### Identifying a crystal of specified band gap among crystals of space group R3

The question addressed is which of 11 crystals of space group R3 reaches a band gap of 1.35 eV, within 0.20 eV. The band gap is obtained candidate by candidate from r2SCAN+rVV10 calculations in VASP. Structural relaxation was carried out beforehand with a different method, PBE. The candidates are listed below together with their mean atomic mass, which is known beforehand.

```
candidate	mean atomic mass (u)
Sc2AlGaO6	28.3
Ba3Mg2CdB3O9F3	38.4
Mn2FeSnO6	38.0
LuAlGa2Se6	81.5
Zr3Ge3N8	43.1
Al2GaInSe6	71.2
Al2GaInO6	33.5
AlGaIn2S6	51.9
CdCuSn2O6	50.9
Ba3CaMg2B3O9F3	35.0
Mg2SiGeO6	24.5
```

Earlier results for crystals of space group R3 show that those with a higher mean atomic mass mostly have a smaller band gap. This guides the choice of candidates.

Starting with LuAlGa2Se6, one obtains a band gap of 0.60 eV. As the result falls short of the target, the next candidate should have a lower mean atomic mass. AlGaIn2S6, at 51.9 u, is chosen and yields 1.24 eV. It is thus the crystal that was sought, and the search ends here.